Selection among crystals that contain strontium by band gap

Candidates are calculated one after another until one has a band gap of 1.992 eV, within 0.100 eV. The pool holds 12 crystals that contain strontium. The method is PBE in GPAW 26.7.0. Before these calculations, all structures were relaxed with LDA. The table gives the known mean atomic mass for every candidate.

```
candidate   structure  mean atomic mass (u)
Sr3P2O8          R-3m                 34.83
SrCaPb2O6        Imm2                 63.81
Sr2ZrTiO6       Fm-3m                 41.03
Sr2SnPbO6      P4/mmm                 59.71
SrHfPt2          Amm2                164.07
Sr2ZrTiO6      P4/mmm                 41.03
Sr2CaTi3O9       Cmmm                 33.53
Sr2CaTa3O9       Cmmm                 60.14
Sr4SiIBr3       P-43m                 82.80
SrNbSO2        P4/mmm                 48.92
Sr2HfPbO6        Amm2                 65.69
BaSrTi2O6      P4/mmm                 41.67
```

For crystals that contain strontium, the mean atomic mass and the band gap tend to move in opposite directions. A higher mean atomic mass usually means a smaller band gap. The search uses this pattern. First, SrNbSO2 is calculated. It gives 0.000 eV. The result falls short. Next comes Sr2CaTi3O9, with a lower mean atomic mass of 33.53 u. The calculation gives 1.974 eV. With this result the search is complete after two runs. This crystal is the answer.